# Search over share of O replaced by S for a target formation energy of Mg2ZnCdO4 (Pm)

For Mg2ZnCdO4 (Pm), the share of O replaced by S is sought at which the formation energy equals -1.281 eV/atom to within 0.040 eV/atom. The runs were made in GPAW 26.7.0 with PBEsol. The runs are limited to 0, 25, 50, 75 and 100 %, and no other settings can be calculated.

A first run was made at 0 %, giving -1.927 eV/atom. The first run was made at an end of the available range, and the value obtained was too low. Only settings on one side therefore remain, and 25 % is used next. A value of -1.692 eV/atom is obtained. A linear estimate from the last two runs places the target near 69 %. The closest available setting is 75 %, where -1.259 eV/atom was obtained. This agrees with the target of -1.281 eV/atom within the tolerance. The search is therefore completed, after three runs.

All runs described above are listed below in the order in which they were carried out.

```
share replaced (%)  formation energy (eV/atom)
0                                       -1.927
25                                      -1.692
75                                      -1.259
```